## Screening cadmium-doped crystals for a target change in volume per atom

Which of 9 cadmium-doped crystals has a change in volume per atom of -0.8 %, within 0.1 %? The change in volume per atom is calculated with PBE in VASP for one candidate at a time.

The table below lists the distance to the site's neighbours of every candidate, taken from earlier calculations.

```
candidate   crystal structure                      defect  mean distance to neighbours (Å)
GaInAs2                   R3m  Cd-doped, cell of 28 atoms                            2.669
Zn2Hg2SeS3               P3m1  Cd-doped, cell of 48 atoms                            2.621
PdBi                NiAs type  Cd-doped, cell of 32 atoms                            2.855
GaInSbP                   R3m  Cd-doped, cell of 28 atoms                            2.721
AlGaIn2O6                  R3  Cd-doped, cell of 40 atoms                            2.257
CaCuP                P6_3/mmc  Cd-doped, cell of 24 atoms                            2.494
Al3Ga3PN5                P3m1  Cd-doped, cell of 36 atoms                            2.238
CaPd2             cubic Laves  Cd-doped, cell of 24 atoms                            2.746
LiTlPd2                I4/mmm  Cd-doped, cell of 32 atoms                            2.847
```

Earlier results for cadmium-doped crystals show that those with a larger distance to the site's neighbours mostly have a smaller change in volume per atom. This guides the choice of candidates.

1. The first candidate is Cd-doped CaCuP, with a change in volume per atom of 3.2 %.
2. A candidate with a larger distance to the site's neighbours should bring the value down. The next one is Cd-doped PdBi, whose distance to the site's neighbours is 2.855 Å, and it gives -0.8 %.

This crystal is the one sought. Search complete.